Target: a band gap of 1.8 eV, within 0.2 eV, for one of 10 crystals of space group I-42d. Calculations are done one at a time with SCAN in VASP.

Known formation energy values for the candidates, from earlier calculations:

| candidate | formation energy (eV/atom) |
|---|---|
| BeSiN2 | -1.4631 |
| CdSiAs2 | -0.1676 |
| NaGaTe2 | -0.6453 |
| GaAgTe2 | -0.2740 |
| MgSiN2 | -1.4022 |
| CaSiN2 | -1.4792 |
| AlAgTe2 | -0.3879 |
| AlAgSe2 | -0.7069 |
| SiSnAs2 | 0.1307 |
| CdGeAs2 | -0.1181 |

For crystals of space group I-42d, earlier results link a higher formation energy with a smaller band gap in most cases. Candidates are picked with this in mind.

First candidate: GaAgTe2, with a band gap of 0.5 eV. The result lies below the target. The next candidate therefore has a lower formation energy: NaGaTe2, at -0.6453 eV/atom, which gives 1.8 eV. Match found. The search ends with this crystal.